For AgCNO (Cmcm), the question is which pressure gives a minimum direct gap of 2.58 eV, with a tolerance of 0.04 eV. The runs use N12-SX in VASP. The crystal structures had been relaxed with r2SCAN+D3(BJ) before these calculations. Calculations are available only at 0, 2, 4, 6 and 8 GPa.

The calculation at 0 GPa, the first in the series, gives 3.37 eV. The search began at the end of the range of settings, where the result came out too high. This leaves settings on one side only. With 2 GPa the calculation gives 3.21 eV. By a linear estimate from the last two runs, the target lies at about 9.9 GPa. The closest setting that can be used is 8 GPa, and it gives 2.60 eV. The result is within the tolerance, and with that the search is complete after three runs.